# Searching films that contain gallium for a wanted ionisation energy

This search covers 9 films that contain gallium. The goal is an ionisation energy of 5.7 eV, within 0.1 eV. Candidates are calculated one at a time with PBE in CP2K 2026.2.

The band gap of each candidate was calculated earlier. The next table gives these values.

\begin{tabular}{lrrr}
\hline
candidate & crystal structure & film & band gap (eV) \\
\hline
GaAlN2(100) & Pmn2\_1 & 7.9 Å & 2.14 \\
GaBSb2(11-20) & R3m & 4.1 Å & 0.94 \\
LiGaTe2(11-20) & R3m & 11.0 Å & 0.60 \\
Ga2AsP(11-20) & R3m & 4.0 Å & 1.77 \\
AlGa4P5(100) & Imm2 & 5.8 Å & 0.55 \\
Ga3As2P(010) & Imm2 & 11.8 Å & 1.03 \\
Ga4InAs5(11-20) & R3m & 4.1 Å & 1.55 \\
GaInSb2(11-20) & P3m1 & 6.8 Å & 0.57 \\
GaCuO2(11-20) & P6\_3/mmc & 7.6 Å & 0.41 \\
\hline
\end{tabular}

Earlier results for films that contain gallium show a trend. Those with a larger band gap mostly have a higher ionisation energy. We use this to choose the next candidate.

First comes GaCuO2(11-20). The calculated ionisation energy is 4.7 eV. Too low. We move to a larger band gap and choose GaAlN2(100) (2.14 eV). The result is 5.7 eV. The result is close enough to the target. This crystal is the answer.